Debye temperature screening across crystals of two elements

Among 11 crystals of two elements, a crystal with a Debye temperature of 384.9 K ± 20.0 K is sought. Candidates are calculated one by one with MACE-MPA-0 in MACE 0.3.16.

For each candidate, the mean nearest-neighbour distance from earlier calculations is as follows.

```json
[
  {"candidate": "SiPb3", "structure": "R3m", "mean nearest-neighbour distance (Å)": 2.776},
  {"candidate": "SiGe", "structure": "zinc blende", "mean nearest-neighbour distance (Å)": 2.416},
  {"candidate": "Mg2Ge", "structure": "antifluorite", "mean nearest-neighbour distance (Å)": 2.766},
  {"candidate": "Ge3Pb", "structure": "Cm", "mean nearest-neighbour distance (Å)": 2.557},
  {"candidate": "ZnO", "structure": "P4_2/mnm", "mean nearest-neighbour distance (Å)": 1.973},
  {"candidate": "CrSi2", "structure": "P6_422", "mean nearest-neighbour distance (Å)": 2.445},
  {"candidate": "In3Rh2", "structure": "P-3m1", "mean nearest-neighbour distance (Å)": 2.748},
  {"candidate": "Si5Sn3", "structure": "R3m", "mean nearest-neighbour distance (Å)": 2.460},
  {"candidate": "Cu3Sn", "structure": "Pmmn", "mean nearest-neighbour distance (Å)": 2.636},
  {"candidate": "LaSi6", "structure": "P4/nbm", "mean nearest-neighbour distance (Å)": 2.582},
  {"candidate": "SrB6", "structure": "Pm-3m", "mean nearest-neighbour distance (Å)": 1.889}
]
```

Among crystals of two elements, a larger mean nearest-neighbour distance mostly goes with a lower Debye temperature, according to earlier results. The choice of the next candidate follows this trend.

The first candidate is Cu3Sn. Its Debye temperature comes out as 274.7 K. Too low. Moving to a smaller mean nearest-neighbour distance, Si5Sn3 (2.460 Å) is calculated next and gives 286.3 K. The value is below the target. The next candidate, SiGe, has a smaller mean nearest-neighbour distance (2.416 Å) and gives 395.9 K. This crystal satisfies the tolerance for the target value 384.9 K, which ends the search after three runs.